Screening films that contain boron for a chosen density of states near the Fermi level

I looked for a crystal among 9 films that contain boron whose density of states near the Fermi level is 0.32 states/eV per atom to within 0.03 states/eV per atom, computing one at a time with PBEsol in Quantum ESPRESSO 7.5. Previous calculations provide the mean nearest-neighbour distance for each candidate, listed below.

| candidate | crystal structure | film | mean nearest-neighbour distance (Å) |
|---|---|---|---|
| TiB(001) | Pnma | 4.5 Å | 1.9588 |
| FeNiB2(110) | Amm2 | 4.1 Å | 1.8801 |
| MoB4(110) | Immm | 7.6 Å | 1.8230 |
| Mg2MnB6(001) | C2/m | 12.3 Å | 1.9003 |
| TaNbB2(010) | Amm2 | 4.9 Å | 2.0623 |
| AlBPN(010) | Cm | 4.6 Å | 1.6948 |
| FeCoB(110) | Fmmm | 3.5 Å | 1.9570 |
| FeCo2NiB2(110) | Fmm2 | 3.6 Å | 1.9576 |
| Co2AuRe3B3(100) | – | 8 Å, Au at the surface | 2.1544 |

Earlier results for films that contain boron show that a larger mean nearest-neighbour distance mostly goes with a higher density of states near the Fermi level, which guides the choice here. TiB(001) goes first and gives a density of states near the Fermi level of 1.01 states/eV per atom. Above the target. A smaller mean nearest-neighbour distance is tried with AlBPN(010) (1.6948 Å), which gives 0.30 states/eV per atom. It matches 0.32 states/eV per atom, which ends the search after two runs.